## Crystals that contain vanadium: search by volume per atom

Which of 13 crystals that contain vanadium has a volume per atom of 13.0 Å³, within 0.3 Å³? We calculate the volume per atom one candidate at a time with LDA in VASP.

The following table gives the mean atomic mass, known in advance, for each candidate.

| candidate | mean atomic mass (u) |
|---|---|
| V3Si (Pm-3n) | 45.23 |
| LiV (CsCl type) | 28.94 |
| TaVN2 (P4/mmm) | 64.98 |
| VO2 (rutile) | 27.65 |
| VH (NiAs type) | 25.98 |
| YVO4 (I4_1/amd) | 33.97 |
| VH (rock salt) | 25.98 |
| VRu (CsCl type) | 76.01 |
| VPt (P4/mmm) | 123.01 |
| V2AlC (P6_3/mmc) | 35.22 |
| HfV2 (cubic Laves) | 93.46 |
| VSi (rock salt) | 39.51 |
| VS2 (CdI2 type) | 38.35 |

We choose candidates using a trend from earlier results for crystals that contain vanadium: where the mean atomic mass is higher, the volume per atom is mostly larger. First comes TaVN2, with a result of 9.4 Å³. The result is too low. Next comes HfV2, whose mean atomic mass is higher at 93.46 u, and it yields 15.1 Å³. Fitting a straight line to the last two results gives about 82.97 u for the mean atomic mass. The closest candidate left is VRu (76.01 u), which yields 12.8 Å³. That makes this crystal the one we want, and we stop here.